Density of states near the Fermi level search among films that contain tantalum

The density of states near the Fermi level of 10 films that contain tantalum is calculated one by one with LDA (VASP 6.6.1) until one reaches 0.81 states/eV per atom within 0.03 states/eV per atom. Known values of mean nearest-neighbour distance from previous calculations, per candidate:

```
candidate        crystal structure                    film  mean nearest-neighbour distance (Å)
TaWN2(11-20)                  P3m1                   9.0 Å                                1.990
TiTaW2(010)                   Cmm2                   4.5 Å                                2.604
TiTaNbMo3(010)                Cmm2                   6.8 Å                                2.675
TaNbAsP(100)                  Imm2                   5.0 Å                                2.461
TiTaSi4(010)                P2_1/m                   7.1 Å                                2.449
TaVC2(10-10)                  R-3m                   5.2 Å                                1.951
Ta2VCN2(010)                  Amm2                  13.4 Å                                1.957
Hf2Ta3(110)                   C2/m                   8.8 Å                                2.693
Ta2NbAl9(100)                 C2/m                  12.7 Å                                2.675
Ta2W3MoSi3(010)                  –  9 Å, Mo at the surface                                2.498
```

Among films that contain tantalum, those with a larger mean nearest-neighbour distance have mostly had a higher density of states near the Fermi level in earlier results, so the search uses mean nearest-neighbour distance as a guide.

Began with Hf2Ta3(110), which gives 1.32 states/eV per atom. Too high, so the search moves to a smaller mean nearest-neighbour distance. TiTaSi4(010), with 2.449 Å, gives 0.41 states/eV per atom. From the last two results, linearly, target at mean nearest-neighbour distance ≈ 2.556 Å. TiTaW2(010) comes closest with 2.604 Å and gives 1.20 states/eV per atom. Estimate by straight line: mean nearest-neighbour distance ≈ 2.527 Å. Next Ta2W3MoSi3(010) (2.498 Å): 0.82 states/eV per atom. This crystal fits. No further candidates checked.